Selecting among crystals that contain aluminium by maximum zone-centre phonon frequency without LO shift

This section searches 12 crystals that contain aluminium for a maximum zone-centre phonon frequency without LO shift of 484 cm⁻¹, with a tolerance of 20 cm⁻¹. The calculations use PBEsol in VASP and proceed candidate by candidate.

Previous calculations supply the bulk modulus for all candidates. They are listed below.

```
candidate     structure  bulk modulus (GPa)
BaAl2       cubic Laves                  47
AlAuS2             R-3m                  86
Al4As3P           I-42m                  76
Al3Co        Cu3Au type                 135
MgAlGaO4           Imma                 184
AlIn3SbAs3         P3m1                  54
Al5Sb2P3          I-4m2                  71
Y3Al2InN6          P31m                 133
Al3GaO6              R3                 237
Al5GaN6            P31m                 200
Al2GaIn2P5           Cm                  78
YScAl2O6         P4/mmm                 216
```

In earlier results for crystals that contain aluminium, the bulk modulus and the maximum zone-centre phonon frequency without LO shift mostly rise together, so a higher bulk modulus points to a higher maximum zone-centre phonon frequency without LO shift. This rule informs the choice.

For Al4As3P, the first candidate, the calculation yields 403 cm⁻¹. The value lies below the target. A higher bulk modulus is called for, and AlAuS2, at 86 GPa, gives 472 cm⁻¹. This value is close enough to the target of 484 cm⁻¹. The search among the crystals ends here.